### Which of the crystals that contain lead meets the minimum direct gap requirement

The task is to find which of 14 crystals that contain lead has a minimum direct gap of 2.666 eV, within 0.090 eV. We calculate the minimum direct gap one candidate at a time with PBEsol in GPAW 26.7.0. We already know the volume per atom of each candidate from earlier calculations, listed here.

```
candidate   structure  volume per atom (Å³)
PbTe         P6_3/mmc                 41.22
WPbS4          I4_1/a                 24.44
SrHfTiPbO6       Pmm2                 13.21
CdPb2Te3           C2                 32.66
TiSnPb2O6        Pmm2                 13.11
ZrSnPb2Se6         Cm                 31.14
TiSnPb2S6        Amm2                 26.97
Tl2SnPbF6      P4/mmm                 20.61
TiSnPb2O6         R3m                 12.97
BaPbO3           Imma                 15.65
ZrSnPb2O6         R3m                 14.06
Pb2SbI           P3m1                 39.30
ZrTi2Pb3O9         Pm                 13.16
ZrTiPb2O6       Fm-3m                 13.04
```

For crystals that contain lead, earlier results link a larger volume per atom to a smaller minimum direct gap in most cases, and the search follows this trend. Starting with ZrTi2Pb3O9, we obtain 2.215 eV. The value undershoots, so we select TiSnPb2O6 (R3m), whose volume per atom of 12.97 Å³ is smaller. This gives 2.653 eV. This crystal fits the target of 2.666 eV, and the search stops here.